**Determination of the biaxial strain in the (0001) plane that sets the mean nearest-neighbour distance of AlGa2InO6 (R3)**

For AlGa2InO6 (R3), the biaxial strain in the (0001) plane is varied until the mean nearest-neighbour distance equals 1.9537 Å within 0.0010 Å. Each run uses MACE-MPA-0 in MACE 0.3.16. For this search, runs are limited to -1, -0.5, 0, +0.5 and +1 %.

The search starts at 0 %, which gives 1.9481 Å. +1 % is chosen next because the value so far is too low and stretching a crystal usually moves its atoms apart. It gives 1.9582 Å. A straight line through the last two runs reaches the target at about +0.55 %. The nearest available setting is +0.5 %, which gives 1.9531 Å. The value is within the tolerance. The search ends.

The table below lists all runs described above in the order in which they were carried out.

| strain (%) | mean nearest-neighbour distance (Å) |
|---|---|
| 0 | 1.9481 |
| 1 | 1.9582 |
| 0.5 | 1.9531 |